**Finding the biaxial strain in the (001) plane that gives TiWO5 (Pmn2_1) its target minimum direct gap**

We want the biaxial strain in the (001) plane at which the minimum direct gap of TiWO5 (Pmn2_1) comes to 1.76 eV, give or take 0.02 eV, and we are finding it with PBE in VASP 6.6.1. For now, the set of settings we can run is limited to -1, -0.5, 0, +0.5 and +1 %.

At 0 %, the starting point, the result is 1.86 eV. That is too high, and one run doesn't tell us which way to go, so we tried +1 % next. It gives 2.04 eV. From the last two points, a straight line hits the target at roughly -0.56 %. The closest setting on offer is -0.5 %, with a result of 1.76 eV. With that inside the tolerance, we can stop. The search used three runs altogether.